This workflow looks for the strain along [0001] under uniaxial stress that brings the mean nearest-neighbour distance of Ga2PN (P3m1) to 2.061 Å, with a tolerance of 0.001 Å. The calculations use r2SCAN in the unnamed plane-wave code. Runs are available only at the following settings: -1.2, 0, +1.2 and +2.4 %.

The starting point is 0 %, and the result there is 2.067 Å. A result that is too high can be corrected with a known relation, namely that stretching a crystal usually moves its atoms apart. Following it, the search continues at −1.2 %, which gives 2.061 Å. That is close enough to the target of 2.061 Å, and the search stops after two runs.